We look for the biaxial strain in the (0001) plane that gives CsLuS2 (P6_3/mmc) a mean nearest-neighbour distance of 2.91 Å, to within 0.01 Å, using PBEsol in CP2K. We can run the calculations only at -3, -1.5, 0, +1.5 and +3 %.

We begin with 0 %, which yields 2.87 Å. So far the value is too low, and stretching a crystal usually moves its atoms apart. This points to +3 % as the next setting. It gives 2.91 Å. The value is close enough to 2.91 Å, so the search closes after two runs.